We seek the biaxial strain in the (0001) plane for which the calculated volume per atom of PtBiSb (R3) equals 23.657 Å³ within 0.020 Å³. All runs use PBEsol in VASP 6.6.1. Only the settings -1.5, -1, -0.5 and 0 % can be computed.

A first calculation at -0.5 % gives 23.773 Å³. The current value is too high, and stretching a crystal usually gives it more volume. Accordingly, -1.5 % is chosen next. It gives 23.551 Å³. The last two results, joined by a straight line, meet the target at about -1.02 %. At -1 %, the available setting closest to this, the result is 23.665 Å³. The result lies within the tolerance of the target value, and the search stops after three runs.

All runs described above are collected in the following table in the order of execution.

| strain (%) | volume per atom (Å³) |
|---|---|
| -0.5 | 23.773 |
| -1.5 | 23.551 |
| -1 | 23.665 |